Among 13 crystals of space group R-3, which one reaches a density of 8.4 g/cm³ within 0.2 g/cm³? SevenNet-0 calculations in SevenNet 0.13.0 test one candidate at a time.

Known values of the mean atomic mass for all candidates:

```json
[
  {"candidate": "HfCdO3", "mean atomic mass (u)": 67.8},
  {"candidate": "Nb3RuO8", "mean atomic mass (u)": 42.3},
  {"candidate": "AlAgGe2O6", "mean atomic mass (u)": 37.6},
  {"candidate": "SiSn3O8", "mean atomic mass (u)": 42.7},
  {"candidate": "YAlO3", "mean atomic mass (u)": 32.8},
  {"candidate": "CdPbO3", "mean atomic mass (u)": 73.5},
  {"candidate": "LaAlO3", "mean atomic mass (u)": 42.8},
  {"candidate": "CuAsC2O6", "mean atomic mass (u)": 25.8},
  {"candidate": "InAgGe2O6", "mean atomic mass (u)": 46.4},
  {"candidate": "CdSiO3", "mean atomic mass (u)": 37.7},
  {"candidate": "CaAl2SnO6", "mean atomic mass (u)": 30.9},
  {"candidate": "HfTa3O8", "mean atomic mass (u)": 70.8},
  {"candidate": "La2YAlO6", "mean atomic mass (u)": 49.0}
]
```

The search is guided by a trend seen in earlier results for crystals of space group R-3: where the mean atomic mass is higher, the density is mostly higher as well.

1. The search starts with HfTa3O8, which gives 10.4 g/cm³.
2. To lower the result, a crystal with a lower mean atomic mass is taken: La2YAlO6 (49.0 u). Its result is 6.1 g/cm³.
3. This is too low, so the next candidate has a higher mean atomic mass: HfCdO3, at 67.8 u. It gives 8.3 g/cm³.

This is the crystal that was looked for, and the search stops here.